**Finding a desired effective electron mass among crystals that contain arsenic**

This search covers 14 crystals that contain arsenic. We seek an effective electron mass of 0.169 mₑ within 0.010 mₑ. Each candidate is calculated in turn with WC in GPAW 26.7.0. All geometries had been optimized with r2SCAN before this work.

Earlier calculations give the minimum direct gap of each candidate:

| candidate | structure | minimum direct gap (eV) |
|---|---|---|
| IrAs2 | P2_1/c | 1.0 |
| Ga3As2P | Imm2 | 0.8 |
| MgSnAsP | I2_12_12_1 | 0.8 |
| GaB2Sb2As | Imm2 | 1.2 |
| Ga3In3AsP5 | P3m1 | 0.5 |
| SrMg2AsP | P4mm | 1.7 |
| Al2SbAs | Pmn2_1 | 0.8 |
| Al4As3P | Pmm2 | 1.3 |
| Al3AsPN | Imm2 | 0.4 |
| Al3GaSb2As2 | Pm | 0.3 |
| Sr2ZnAs2 | I4/mmm | 0.6 |
| Al2Ga6AsP7 | P3m1 | 1.3 |
| MgSiAsP | I2_12_12_1 | 1.1 |
| Ga2InAsP2 | I-4m2 | 0.7 |

The choice follows a trend from earlier results for crystals that contain arsenic: where the minimum direct gap is larger, the effective electron mass is mostly larger. The first candidate is GaB2Sb2As. Its effective electron mass comes out at 0.298 mₑ. Too high, so a crystal with a smaller minimum direct gap is tried: IrAs2, at 1.0 eV, which gives 1.295 mₑ. The value for IrAs2 moved away from the target. Thus minimum direct gap is not the only factor. We go on. Since the value is too high, we try Al3GaSb2As2. Its minimum direct gap of 0.3 eV is smaller. The result is 0.069 mₑ. By a straight line through the last two points, the target lies near a minimum direct gap of 0.4 eV. We take Al3AsPN, with 0.4 eV, and obtain 0.159 mₑ. The result is close enough to 0.169 mₑ, so this is the crystal looked for.